## Searching point defects in crystals that contain tantalum for a chosen defect formation energy

The target is a defect formation energy of 3.418 eV, with a tolerance of 0.100 eV. There are 10 point defects in crystals that contain tantalum to choose from. We calculate them one at a time, with PBEsol in Quantum ESPRESSO 7.5.

The next table shows one known value per candidate. It is the maximum shift of a host atom, taken from earlier calculations.

```
candidate  crystal structure                                                                      defect  max. shift of a host atom (Å)
TaInSe2                P-6m2                                                In vacancy, cell of 35 atoms                           0.07
TaNb3C4                Pm-3m                                         Nb-on-Ta antisite, cell of 32 atoms                           0.01
Hf2TaC3                P-3m1                                  C vacancy (next to 6 Hf), cell of 23 atoms                           0.07
TaNbMo2               I4/mmm  Mo-on-Ta antisite, −3% biaxial strain in the (001) plane, cell of 32 atoms                           0.02
TaMoN2                 P-6m2                                         Mo-on-Ta antisite, cell of 36 atoms                           0.02
TaC                rock salt                                                 C vacancy, cell of 31 atoms                           0.04
Ta2WMoN4                P3m1                                         Ta-on-Mo antisite, cell of 32 atoms                           0.02
Li2TaPO6                  R3                                                 P vacancy, cell of 39 atoms                           1.19
TaMo                    R-3m                 Mo-on-Ta antisite (next to 2 Mo and 6 Ta), cell of 32 atoms                           0.03
Ta2O5                   C2/c                                   O vacancy (site 3 of 3), cell of 27 atoms                           0.13
```

We can use earlier results for point defects in crystals that contain tantalum. In these, a larger maximum shift of a host atom usually comes with a higher defect formation energy. So the maximum shift of a host atom helps us choose.

We start with the C vacancy in Hf2TaC3. The calculation gives 1.354 eV.

This falls short of the target. Next we look for a larger maximum shift of a host atom. We take the O vacancy in Ta2O5, whose maximum shift of a host atom is 0.13 Å. It yields 2.386 eV.

The target is higher than this. We move to a crystal with a larger maximum shift of a host atom. That is the P vacancy in Li2TaPO6, at 1.19 Å. The result is 15.532 eV.

This search ends without finding the wanted crystal. The results so far narrow the maximum shift of a host atom down to a range. The search rule narrows it in the same way. That range runs from 0.13 Å to 1.19 Å. No untried candidate has a maximum shift of a host atom inside it. The closest we came was the O vacancy in Ta2O5, at 2.386 eV.